**Finding the share of Sb replaced by Bi that gives Ca4Sb2O (I4/mmm) the wanted volume per atom**

Using PBE in VASP, I vary the share of Sb replaced by Bi until the volume per atom of Ca4Sb2O (I4/mmm) is 25.991 Å³ to within 0.050 Å³. My runs have to be done at one of 0, 25, 50, 75 and 100 %.

I started at 75 % and got 26.796 Å³. Above target. One run is not enough to choose a direction, so next is 50 %, giving 26.483 Å³.

A straight line through the last two runs reaches the target at about 11 %. The nearest setting available is 0 %, which gives 25.962 Å³. Close enough to 25.991 Å³. Search done.

For the record, these are all the runs in the order they were made.

```
share replaced (%)  volume per atom (Å³)
75                                26.796
50                                26.483
0                                 25.962
```